We seek, among 12 crystals that contain gallium, a crystal whose band gap is 1.7 eV, to within 0.2 eV. Candidates are calculated one after another with DD-r2SCANH in VASP. Before these calculations, the structures were relaxed with r2SCAN. The table below lists the mean atomic masses of the candidates, which are already known.

\begin{tabular}{lrr}
\hline
candidate & structure & mean atomic mass (u) \\
\hline
GaInP2 & P-4m2 & 61.62 \\
Ga2Se3 & I4\_1md & 75.27 \\
Ga2O3 & R-3c & 37.49 \\
ScAl2GaN4 & P2/m & 28.08 \\
AlGa2InP4 & P-42m & 50.64 \\
ScGaN2 & C2/m & 35.67 \\
Ga2O3 & C2/m & 37.49 \\
AlGa3O6 & R3 & 33.21 \\
GaAuS2 & R-3m & 82.70 \\
GaN & wurtzite & 41.87 \\
Al2GaN3 & P4/nmm & 27.62 \\
Sc2GaIn2N5 & R3m & 45.93 \\
\hline
\end{tabular}

Among crystals that contain gallium, a higher mean atomic mass has in earlier results mostly gone together with a smaller band gap. The search draws on this tendency.

1. The search starts with Al2GaN3. The result is 4.3 eV.
2. Too high a result points to a crystal with a higher mean atomic mass. The choice is GaInP2, with 61.62 u. It yields 1.8 eV.

The result falls within the tolerance around the target. This crystal is therefore the one looked for, found after two runs.